The aim is a strain normal to the plane of 1.113 % for BeNi (CsCl type), within 0.200 %, by changing the biaxial strain in the (001) plane. Each setting was calculated with LAK, using VASP. Since the calculations can only be done at -1.6, -0.8, +0.8 and +1.6 %, the question really comes down to which of these settings gets closest.

The first run, at +1.6 %, gives -1.605 %.

The current result is too low, and a crystal that is stretched in a plane usually gets thinner across it. Putting those two together, the next setting to try was -0.8 %. It gave 1.237 %.

Since this is within the tolerance, the search is finished, with two runs in total.

By interpolation between the runs, the setting for exactly 1.113 % is about -0.695 %.